## A target change in volume per atom among point defects in crystals that contain arsenic

The question is which of 13 point defects in crystals that contain arsenic has a change in volume per atom of 1.567 % to within 0.090 %. The change in volume per atom is obtained candidate by candidate from r2SCAN calculations in the unnamed code. Each candidate has already had its distance to the site's neighbours calculated, and these earlier results are summarised below.

| candidate | crystal structure | defect | mean distance to neighbours (Å) |
|---|---|---|---|
| CdAs2 | I4_122 | Sc-doped, cell of 24 atoms | 2.71 |
| MgRh6As4 | P-6m2 | Fe-doped, cell of 33 atoms | 2.35 |
| Al7As5P2 | R3m | Ge-doped, cell of 42 atoms | 2.45 |
| LaOs4As12 | Im-3 | P-doped, cell of 34 atoms | 2.45 |
| GaInSbAs | Pmm2 | Si-doped, cell of 32 atoms | 2.54 |
| MgSnAsP | I2_12_12_1 | Ca-doped, cell of 40 atoms | 2.79 |
| Al7GaAs8 | P-4m2 | Mg-doped, cell of 32 atoms | 2.56 |
| AlGa3As2P2 | Cm | Zn-doped, cell of 32 atoms | 2.38 |
| Ga5As4P | Imm2 | Ge-doped, cell of 30 atoms | 2.41 |
| ZnGeAs2 | I-42d | B-doped, cell of 32 atoms | 2.14 |
| In2SbAs | I-42d | P-doped, cell of 32 atoms | 2.59 |
| Al5GaAs6 | Pmm2 | S-doped, cell of 48 atoms | 2.48 |
| In6SbAs5 | Pm | Se-doped, cell of 24 atoms | 2.77 |

Since earlier results for point defects in crystals that contain arsenic show that a larger distance to the site's neighbours mostly comes with a larger change in volume per atom, we choose the next candidate with this in mind.

The first candidate is Ge-doped Al7As5P2, whose change in volume per atom comes out at 0.258 %. The value is too low. A larger distance to the site's neighbours should help, so we take P-doped In2SbAs, whose distance to the site's neighbours is 2.59 Å, and obtain -0.728 %. The result for P-doped In2SbAs does not follow the expected trend and lies further from the target. So the distance to the site's neighbours is not all that counts, and the search goes on. Since the result is below the target, we turn to a crystal with a larger distance to the site's neighbours, namely Ca-doped MgSnAsP (2.79 Å). It gives 1.506 %. The search is thus finished after three runs, since this crystal is the one we set out to find.